The lattice parameter c of CaZn2Sb2 (P-3m1) was to be brought to 7.1836 Å, within 0.0200 Å, by choice of the pressure. The runs used PET-OMat-S in UPET 0.3.1. Only the settings 0, 2, 4 and 6 GPa were available for the runs.

The run at 0 GPa came first and gave 7.4108 Å. The result up to this point was too high, and pressure usually shortens the lattice parameters. The search therefore went on with 4 GPa, which gave 7.1732 Å. The value lay within the tolerance, which ended the search. The runs, interpolated, placed an exact 7.1836 Å near 3.82 GPa.